Pressure that gives Y2CdS4 (spinel) the wanted lattice parameter a

At which pressure does the lattice parameter a of Y2CdS4 (spinel) come to 11.163 Å? The answer is found by calculations with MACE-MPA-0+D3(BJ) in MACE 0.3.16. A deviation of up to 0.006 Å is accepted. Calculations are restricted to the settings 0, 0.5, 1 and 1.5 GPa.

The first run is at 0.5 GPa. It gives 11.175 Å.

The current value is too high. It is known that pressure usually shortens the lattice parameters. The search therefore moves to 1 GPa, which gives 11.146 Å.

Between 0.5 GPa and 1 GPa there is no further setting to try. The target of 11.163 Å falls between their two results, but both miss the tolerance. The best available setting is 0.5 GPa, which gives 11.175 Å. A linear estimate puts the target at roughly 0.71 GPa.